Calculations with PBEsol in the unnamed plane-wave code are used to find at which share of O replaced by H the lattice parameter b of Ta2O5 (Cmmm) comes to 12.39 Å, within 0.03 Å. Runs could be performed at 0, 5, 10 and 20 % and at no other settings.

A first calculation at 0 % gives 13.01 Å. With the first run placed at the extreme end of the range and its result too high, the search could only move in one direction. 5 % was therefore tried next, giving 13.00 Å. Going further in the same direction, a run at 10 % gives 12.90 Å. The last step went the right way but not far enough, so the next run is at 20 %, further on. It gives 12.41 Å. That result is within the tolerance, and no further runs were needed.

Listed below, in order of execution, are all the runs discussed so far.

```
share replaced (%),b (Å)
0,13.01
5,13.00
10,12.90
20,12.41
```